At which share of Lu replaced by Hf does the shear modulus of LuB2 (P6/mmm) reach 208.51 GPa, within 2.00 GPa? Calculations with PET-OMAD-S in UPET answer this. Runs can be performed at 0, 33.3, 66.7 and 100 % and at no other setting.

At 66.7 %, the first result is 203.07 GPa. Too low. One run gives no direction, so a second is made at 33.3 %: 178.10 GPa. Wrong direction. The next run, on the other side at 100 %, gives 207.80 GPa. The result is within the tolerance, so the search stops here, after three runs.